The question addressed here is what biaxial strain in its plane gives ZrTe5 (single layer) a work function of 4.664 eV, allowing a deviation of 0.010 eV. It is answered by calculations with r2SCAN in GPAW. The setting may take the values 0, +0.8, +1.6 and +2.4 % and no others.

The first run, at 0 %, gives 4.468 eV.
With the first run at the outermost setting and its value too low, only settings on the opposite side are left to consider. The next run, at +0.8 %, gives 4.525 eV.
According to a straight line through the last two values, the target should be met at roughly +2.75 %. The run at +2.4 %, the nearest setting available, gives 4.661 eV.
This result is close enough to the target, within the stated tolerance, and the search ends at this point.